For 9 crystals of space group Fd-3m that contain oxygen, the task is to find one whose lattice parameter a equals 10.1110 Å within 0.0900 Å, by calculating the lattice parameter a of single candidates in SIESTA with PBE. The mean atomic mass is known for all candidates, as shown in the table.

```
candidate  mean atomic mass (u)
Sc2Sn2O7                     40
GeO2                         35
SiO2                         20
Lu2Ti2O7                     51
La2Sn2O7                     57
In2Ge2O7                     44
Ni3O4                        34
Y2Ge2O7                      40
SnO2                         50
```

The choice of candidates is guided by earlier results for crystals of space group Fd-3m that contain oxygen, in which a higher mean atomic mass mostly goes with a larger lattice parameter a.

1. A first calculation for In2Ge2O7 gave a lattice parameter a of 9.9557 Å.
2. Being below the target, the result points to a higher mean atomic mass. For SnO2 (mean atomic mass 50 u), the calculation gave 9.0098 Å.
3. The value obtained for SnO2 runs counter to the rule of thumb, indicating that the mean atomic mass is not all that matters. The search is therefore continued. To bring the value up, the next pick had a higher mean atomic mass. It was La2Sn2O7, whose mean atomic mass was 57 u, and the result was 10.8833 Å.
4. Joining the last two results by a straight line, the target corresponds to a mean atomic mass of approximately 54 u. The calculation for Lu2Ti2O7, the nearest remaining candidate at 51 u, gave 10.0935 Å.

The result lies within the tolerance, and the crystal is taken as the one that was looked for.